### Finding the shear strain between [001] and [110] that gives Mg3CdTe4 (P-43m) a chosen band gap

For Mg3CdTe4 (P-43m), we search for the shear strain between [001] and [110] that gives a band gap of 2.412 eV within 0.008 eV. The calculations use HSE06@PBE in GPAW. The calculations start from crystal structures relaxed with PBE. Only the settings 0, +1.12, +2.25 and +3.38 % are open to calculation.

We start at +1.12 % and obtain 2.472 eV. Since the result is too high and one run does not fix the direction, a second run follows at +3.38 %. It gives 2.397 eV. Between +1.12 % and +3.38 % the result passes the target, so we run at +2.25 % next. This gives 2.436 eV. The target of 2.412 eV lies between the results for +2.25 % and +3.38 %, two neighbouring settings, but neither result falls within the tolerance. The closer of the two is +3.38 %, with 2.397 eV. A straight line between both results reaches the target at about +2.9 %.